For Ga3InN4 (Pm), a mean nearest-neighbour distance of 1.9656 Å is wanted, within 0.0001 Å. The strain along [010] under uniaxial stress that gives it is found from SCAN calculations in VASP. Runs are possible only at -2, -1, 0, +1 and +2 %.

At −1 %, a first value of 1.9612 Å is obtained.
The present value is too low. The side to search is set by a known relation: stretching a crystal usually moves its atoms apart. Accordingly 0 % is used. It yields 1.9636 Å.
By a linear estimate, about +0.8 % is needed. This is rounded to +1 %. There, 1.9657 Å is obtained.
The result is close enough to 1.9656 Å, and the search is complete.